Objective: the pressure at which Ni2SiGe (P2_1/m) has a lattice parameter b of 3.356 Å, to within 0.002 Å. Method: PBE as implemented in the unnamed code. Calculations are available only at the following settings: 0, 2, 4, 6 and 8 GPa.

Starting at 0 GPa, the calculation returns 3.405 Å. The current value is too high. Since pressure usually shortens the lattice parameters, the next run uses 4 GPa and gives 3.378 Å.

Taking the last two results as linear gives about 7.3 GPa for the target. The nearest available setting is 8 GPa, with 3.357 Å. The target of 3.356 Å is thus reached within tolerance after three runs.

The table below lists every run in the sequence in which it was carried out.

```
pressure (GPa),b (Å)
0,3.405
4,3.378
8,3.357
```